The question here is at which share of Ge replaced by Si the shear modulus of HfMn3Fe3Ge6 (P2) reaches 86 GPa, within 1 GPa. It is answered with PET-OMat-S calculations in UPET. For this question the available runs cover 16.7, 66.7, 83.3 and 100 % only.

The opening run is made at 83.3 % and comes out at 104 GPa. That is above the target, but one run alone does not reveal the direction to take. A second run at 16.7 % yields 86 GPa. At 16.7 % the calculation gives 86 GPa, which is close enough to 86 GPa. In all, two runs were needed.